### Matching the effective electron mass of Ba2Zr6BCl17 (I4/m) to a target through the biaxial strain in the (110) plane

We searched for the biaxial strain in the (110) plane that brings the effective electron mass of Ba2Zr6BCl17 (I4/m) to 1.94 mₑ within 0.02 mₑ, using PBEsol in GPAW. The possible settings are -1.2, 0, +1.2 and +2.4 %, and no others.

The first run, at 0 %, gives 1.78 mₑ. This falls short of the target, but a single run cannot show the direction. At -1.2 %, the second run yields 1.94 mₑ. At -1.2 %, 1.94 mₑ meets the target of 1.94 mₑ, after two runs.